We searched 8 crystals of space group P2_1/m for a band gap of 0.752 eV within 0.040 eV, calculating one candidate at a time with LDA in FLEUR. Relaxation of the structures was done earlier with r2SCAN+D3(BJ).

Listed below is the mean atomic mass of each candidate, already known:

<table>
<tr><th>candidate</th><th>mean atomic mass (u)</th></tr>
<tr><td>Mo2SeS3</td><td>61.18</td></tr>
<tr><td>ReMoS4</td><td>68.40</td></tr>
<tr><td>SnSeS</td><td>76.58</td></tr>
<tr><td>GeSeS</td><td>61.22</td></tr>
<tr><td>ScSbTe2Se</td><td>100.18</td></tr>
<tr><td>MoTe2</td><td>117.05</td></tr>
<tr><td>ZrS3</td><td>46.85</td></tr>
<tr><td>MgSnO2</td><td>43.75</td></tr>
</table>

Earlier results for crystals of space group P2_1/m show that those with a higher mean atomic mass mostly have a smaller band gap, which guides the choice.

For ZrS3, the first candidate, the result is 0.958 eV.

Since the value is too high, we pick Mo2SeS3 with its higher mean atomic mass (61.18 u) and obtain 0.734 eV.

That is within tolerance. This crystal is the one looked for, and the search ends.